To see where the in-plane stress of Zr4AlCdC2 (P-6m2) comes to 1.4 GPa within 0.4 GPa, I varied the biaxial strain in the (0001) plane and calculated each case with PET-OMAD-S in UPET. Any run I do has to be at one of -1.5, -0.75, +0.75 and +1.5 %, as no other settings are possible.

I started at -0.75 % and got -1.8 GPa. The value so far was too low. Since more stretching needs more tensile stress, I knew which side to go to, and the next run at +1.5 % gave 3.4 GPa. Following a straight line through the last two results, I expected the target near +0.63 %. So I tried +0.75 %, the nearest setting, and got 1.7 GPa. That falls within the tolerance, so I did not need further runs. It took three runs in all.